Calculations with PBEsol in VASP are used to find a biaxial strain in the (001) plane for Cs2AgSbCl6 (Fm-3m). At that setting, the maximum zone-centre phonon frequency without LO shift should equal 264.47 cm⁻¹ within 0.50 cm⁻¹. The choice of setting is limited. A run can be made at -1.5, 0, +1.5 and +3 % only.

The first run, at -1.5 %, gives 279.90 cm⁻¹. The value from the first run is too high. That run used the outermost setting, so nothing lies further in that direction. We therefore turn to +1.5 %, and obtain 264.56 cm⁻¹. This is within the tolerance. No further run is needed.